**Matching a target formation energy among crystals of space group P4/mmm**

Calculations with r2SCAN, run in the unnamed code, are made one candidate at a time to find which of 13 crystals of space group P4/mmm reaches a formation energy of -1.6125 eV/atom, within 0.1000 eV/atom. Below, the mean nearest-neighbour distance of each candidate is given as found in earlier calculations.

```
candidate  mean nearest-neighbour distance (Å)
LaYGa2O6                                  2.07
ZrVSi2                                    2.57
Zr2TiTaN4                                 2.23
SrAl2SnO6                                 1.99
Li2MgSn                                   2.93
InAlN2                                    2.21
CaZr2SnO6                                 2.23
Cs2AuAsI6                                 3.11
AgPd2Sn                                   2.80
AlIn                                      3.07
KTi2FeO6                                  2.05
Zr3HfO8                                   2.20
WMo2                                      2.73
```

The choice here is guided by earlier results for crystals of space group P4/mmm: a larger mean nearest-neighbour distance mostly comes with a higher formation energy.

1. For WMo2, the first candidate, the calculated formation energy is -0.0049 eV/atom.
2. To bring the value down, the search moves to a smaller mean nearest-neighbour distance. With 2.23 Å, Zr2TiTaN4 is chosen, and it gives -1.6676 eV/atom.

That matches the target of -1.6125 eV/atom, so this is the crystal that was sought.